Target: a mean nearest-neighbour distance of 2.562 Å, with a tolerance of 0.040 Å. Candidates: 16 crystals of space group F-43m. Each is calculated in turn with PBE in CP2K. The mean atomic masses of all candidates are available beforehand and listed here:

```
candidate   mean atomic mass (u)
Mg2AgGe                     57.3
Li4MnF7                     18.0
TiSiO4                      23.3
HfSiO4                      45.1
Li2GaPd                     47.5
BaSrZrSnO6                  53.1
SiGe2Pb                     95.1
CaLaTiAlO6                  35.0
BaSrTiSnO6                  48.8
MnAl4HgSe8                  71.1
ZrSiO4                      30.6
LiInIr4O8                   72.8
BaTaSbO6                    59.6
LuAlNiRe                   111.7
KLaHfTiO6                   50.0
GaAlSb2                     85.1
```

For crystals of space group F-43m, earlier results show that the mean nearest-neighbour distance is mostly larger where the mean atomic mass is higher. We let this guide the search.

For HfSiO4, the first crystal calculated, the mean nearest-neighbour distance is 1.681 Å. That's too low, so next is a crystal with a higher mean atomic mass: SiGe2Pb, at 95.1 u. It gives 2.538 Å. This is the crystal we were looking for, so the search ends here.